To find the strain along [001] under uniaxial stress at which TaW (Cmmm) has a mean nearest-neighbour distance of 2.756 Å, within 0.002 Å, a series of MACE-MPA-0 calculations was run in MACE 0.3.16. Runs can be performed at -2.25, -1.5, -0.75 and 0 %, and at no settings in between.

Starting from 0 %, the first result is 2.791 Å. At this point the result is too high. It is known that stretching a crystal usually moves its atoms apart. This points the search toward −0.75 %, where the value is 2.779 Å.

A straight line through the last two runs reaches the target at about −2.19 %. The nearest available setting is −2.25 %, which gives 2.755 Å. Since this falls within the tolerance, the search is finished.